Goal: a maximum atomic spin moment of 4.4 μB, within 0.2 μB, among 14 crystals that contain tin. Method: PBE+U in VASP, applied to one candidate after another.

Earlier calculations give the volume per atom of each candidate. The table lists these values.

| candidate | volume per atom (Å³) |
|---|---|
| Mn2SnO5 (Cmcm) | 12.91 |
| CoAgSn2O6 (C222) | 20.25 |
| Gd3Co2Sn7 (P-1) | 23.56 |
| TlNiSnO4 (P-3m1) | 15.45 |
| Gd2Co2Ni7Sn (Cmmm) | 14.65 |
| Na2Mn3SnO8 (Cmc2_1) | 11.99 |
| V2SnPbO7 (Ima2) | 12.51 |
| Eu4Si3GeSn2 (Amm2) | 26.03 |
| Mn3SnO8 (P6_3mc) | 11.53 |
| GdRuSn (Pnma) | 22.20 |
| GdCo4Ge2Sn4 (Fmm2) | 17.94 |
| GdIrSn (Pnma) | 21.97 |
| LiNiSnO4 (Imma) | 11.43 |
| MnSnB2O6 (R-3) | 10.52 |

Earlier results for crystals that contain tin show a trend. Those with a larger volume per atom mostly have a larger maximum atomic spin moment. We use this to guide the choice.

1. Starting with CoAgSn2O6, we obtain 3.0 μB.
2. Below the target, so we move to a larger volume per atom. Gd3Co2Sn7 (23.56 Å³) yields 6.9 μB.
3. The linear estimate from the last two results is a volume per atom of about 21.44 Å³. Among the remaining candidates, GdIrSn is nearest, with 21.97 Å³. The result is 6.9 μB.

The search ends here without a match. From the results so far and the rule that guided the search, the wanted crystal should have a volume per atom between 20.25 Å³ and 21.97 Å³. None of the untried candidates has a volume per atom in that range. The closest result was that of CoAgSn2O6, at 3.0 μB.